Target: a formation energy of -0.668 eV/atom, within 0.100 eV/atom. Candidates: 12 crystals of space group R-3c. Method: WC in SIESTA, one candidate per run. For each candidate, the mean atomic mass is known in advance. The table lists it.

| candidate | mean atomic mass (u) |
|---|---|
| Cu2F3 | 36.8 |
| CuBiO3 | 64.1 |
| YAlO3 | 32.8 |
| Ag2F3 | 54.5 |
| Ga2O3 | 37.5 |
| ScBiO3 | 60.4 |
| ScAlO3 | 24.0 |
| Al2S3 | 30.0 |
| SrSnO3 | 50.9 |
| In2S3 | 65.2 |
| SrTiO3 | 36.7 |
| LaAlO3 | 42.8 |

Previous results on crystals of space group R-3c indicate that the formation energy is mostly higher when the mean atomic mass is higher. This trend directs the search.

The search starts with Ga2O3, which gives -1.937 eV/atom.

Since the value is below the target, the search moves to a higher mean atomic mass. Ag2F3, at 54.5 u, yields -1.062 eV/atom.

A straight line through the last two results puts the target at a mean atomic mass of about 62.2 u. Of the remaining candidates, ScBiO3 comes nearest (60.4 u) and gives -2.449 eV/atom.

The result for ScBiO3 moved away from the target, against the rule of thumb. The mean atomic mass alone does not decide the outcome. The search continues. Since the value is below the target, the search moves to a higher mean atomic mass. In2S3, at 65.2 u, yields -0.637 eV/atom.

The search ends with this crystal.